The target is a mean nearest-neighbour distance of 2.487 Å for Co6WMo (P-6m2), within 0.002 Å. We calculate with PET-OMat-S in UPET to locate the pressure that gives it. Runs are available at 0, 2.5, 5 and 10 GPa and at no other setting.

At 0 GPa, the first calculation yields 2.495 Å.
With the value too high, the study turns to the side that the physics favours, because pressure usually brings the atoms closer together. It runs 5 GPa and obtains 2.477 Å.
The linear estimate from the last two runs points to about 2.2 GPa, so we run at 2.5 GPa, the closest available setting. It yields 2.486 Å.
This is within the tolerance, so the search ends.